**Finding the pressure at which CdSe (zinc blende) has the required shortest interatomic distance**

This section looks for the pressure at which the shortest interatomic distance of CdSe (zinc blende) is 2.671 Å, within 0.007 Å. All runs use r2SCAN in the unnamed code. Calculations can be carried out only at the following settings: -2, -1, 0, 0.3, 0.7, 1.5, 3, 5, 7.5 and 10 GPa.

Starting at 0 GPa, the result is 2.656 Å. Because pressure usually brings the atoms closer together, a value that is too low indicates which side to search next. The choice is -2 GPa, giving 2.694 Å. Drawing a straight line through the last two results points to about -0.79 GPa. At -1 GPa, the nearest setting available, the result is 2.674 Å. That result lies within the tolerance, so the search stops here after three runs.